Selecting from crystals that contain aluminium by Debye temperature

Using PBEsol in VASP, the Debye temperature is calculated candidate by candidate until one of the 13 crystals that contain aluminium comes within 30 K of 302 K. Below, each candidate is shown with its mean atomic mass, which is available in advance.

```
candidate          structure  mean atomic mass (u)
CaAlSbO               P6_3mc                  51.2
AlBO3                   R-3c                  17.2
AlIn4As2P3               R3m                  72.9
MnCr3AlGa               P4mm                  51.3
ScAlO3      cubic perovskite                  24.0
AlGa2InSb4              Pmm2                  96.0
AlRu3Si2               P-3m1                  64.4
Al2GaInN4               P2/m                  36.8
AlCo2Ag               P4/mmm                  63.2
AlCuPt2                I-4m2                 120.2
AlIn3Sb3As               R3m                 101.5
Al3Ir                  P-6m2                  68.3
AlGaIn2O6                R-3                  42.2
```

Within crystals that contain aluminium, earlier results point to a lower Debye temperature for those with a higher mean atomic mass, in most cases. This serves as a guide in the search.

For AlCuPt2, the first candidate, the result is 249 K.

Too low. The search turns to AlGa2InSb4, whose mean atomic mass of 96.0 u is lower, and finds 241 K.

This does not fit the rule of thumb: the result for AlGa2InSb4 is further from the target, showing that mean atomic mass alone does not settle it. The search continues. Since the value is below the target, a candidate with a lower mean atomic mass is chosen: AlIn4As2P3, at 72.9 u. Its result is 291 K.

That makes it the crystal sought, and the search stops after three runs.